**Searching among crystals of space group I-42d that contain tellurium for a crystal with a chosen band gap**

Which of 10 crystals of space group I-42d that contain tellurium has a band gap of 3.10 eV, to within 0.10 eV? The band gap is calculated for one candidate after another with HSE06 in the unnamed code. As input, the calculations used structures previously relaxed with r2SCAN. Each candidate comes with a known mean atomic mass, listed here.

| candidate | mean atomic mass (u) |
|---|---|
| Mg2TeSe | 63.80 |
| In2SnTe | 118.99 |
| AlAgTe2 | 97.51 |
| Tl2GeTe | 152.25 |
| Zn2TeSe | 84.33 |
| Hg2TeSe | 151.94 |
| Cd2TeSe | 107.85 |
| In2GeTe | 107.47 |
| LiAlTe2 | 72.28 |
| GaAgTe2 | 108.20 |

Guiding the choice is a rule from earlier results for crystals of space group I-42d that contain tellurium: as mean atomic mass rises, band gap mostly falls. The search begins with AlAgTe2, which gives 2.07 eV. Since the result is too low, LiAlTe2 is chosen next for its lower mean atomic mass of 72.28 u, and it gives 3.13 eV. With this result the crystal that was looked for has been found.